Crystals that contain indium: selection by minimum direct gap

Which of 9 crystals that contain indium has a minimum direct gap of 2.063 eV, within 0.060 eV? Candidates are run in turn with HSE06@PBE in GPAW 26.7.0. Relaxation of the structures had been done separately with PBE+D3(BJ). For guidance, the mean atomic mass of each candidate is known and tabulated here.

<table>
<tr><th>candidate</th><th>structure</th><th>mean atomic mass (u)</th></tr>
<tr><td>GaInBiCl</td><td>P6_3mc</td><td>107.24</td></tr>
<tr><td>AlGa4In3S8</td><td>P3m1</td><td>56.68</td></tr>
<tr><td>GaIn5Se5S</td><td>P3m1</td><td>89.23</td></tr>
<tr><td>In2Sb2Te3Se3</td><td>Cm</td><td>109.29</td></tr>
<tr><td>InAlN2</td><td>Amm2</td><td>42.45</td></tr>
<tr><td>KYTaInO6</td><td>P4mm</td><td>51.98</td></tr>
<tr><td>GaInSe2</td><td>C2/m</td><td>85.62</td></tr>
<tr><td>In8Te3Se3S2</td><td>Pm</td><td>100.15</td></tr>
<tr><td>AlGaIn2Se3S</td><td>P3m1</td><td>74.41</td></tr>
</table>

The choice of candidates follows a trend seen earlier for crystals that contain indium. Where the mean atomic mass is higher, the minimum direct gap is mostly smaller.

The first candidate is GaInSe2. Its minimum direct gap comes out as 1.428 eV. Below target. The next candidate, AlGa4In3S8, has a lower mean atomic mass of 56.68 u and returns 2.029 eV. The search ends here with this crystal. Total: two runs.